# A hunt through crystals of space group Imm2 for a target heat capacity at 300 K

Here the goal is a heat capacity at 300 K of 11.5 J/(K·mol of atoms), to within 0.3 J/(K·mol of atoms), and the candidates are 10 crystals of space group Imm2. Using PET-OMAD-S in UPET, we calculate them one at a time.

We can start from earlier results, which give the following values of volume per atom for the candidates.

| candidate | volume per atom (Å³) |
|---|---|
| Cd2HgS3 | 24.92 |
| AlIn2Sb3 | 32.59 |
| In3AsP2 | 26.30 |
| AlB2P3 | 14.08 |
| Al2InAs3 | 24.51 |
| Al2InSb3 | 30.78 |
| Al2InP3 | 21.94 |
| B3PN2 | 7.62 |
| B3SbAs2 | 14.92 |
| Ga2InSb3 | 30.44 |

Earlier results for crystals of space group Imm2 offer a useful guide: those with a larger volume per atom mostly have a higher heat capacity at 300 K as well. Our first calculation, for Al2InSb3, gives 23.3 J/(K·mol of atoms). The result is above the target, so we turn to a crystal with a smaller volume per atom, namely B3PN2 (7.62 Å³), which gives 11.7 J/(K·mol of atoms). That matches the target of 11.5 J/(K·mol of atoms), so this crystal is the one the search was after.